Using PBEsol in Quantum ESPRESSO, I looked for the share of Si replaced by Ge at which the formation energy of W2MoSi6 (C222) equals -0.208 eV/atom to within 0.020 eV/atom. Only the following settings could be computed: 0, 33.3, 50, 83.3 and 100 %.

My first run, at 33.3 %, gives -0.281 eV/atom. Too low, but a single run does not show which way the value moves. A second run at 83.3 % gives -0.081 eV/atom. A straight line through the last two runs reaches the target at about 52 %. The nearest setting available is 50 %, and it gives -0.207 eV/atom. This is within the tolerance, so the search is over.